## Finding the strain along [111] under uniaxial stress that gives InB3P4 (P-43m) the wanted volume per atom

Calculations with GFN1-xTB in tblite 0.8.0 were used to determine the strain along [111] under uniaxial stress for which InB3P4 (P-43m) reaches a volume per atom of 15.644 Å³, within 0.010 Å³. The available runs are restricted to 0, +0.8, +1.6 and +2.4 %, and intermediate settings were not computed.

We started at 0 %, which gives 15.568 Å³. So far the result is too low. Because stretching a crystal usually gives it more volume, the search continued with +1.6 % and obtained 15.665 Å³. With the target between the values at 0 % and +1.6 %, we tried +0.8 %, between the two, which yields 15.614 Å³. None of the available settings gives a result within the tolerance of the target. The target, 15.644 Å³, sits between the results at the adjacent settings +0.8 % and +1.6 %. The closer one is +1.6 %, at 15.665 Å³, and linear interpolation places the target at roughly +1.27 %.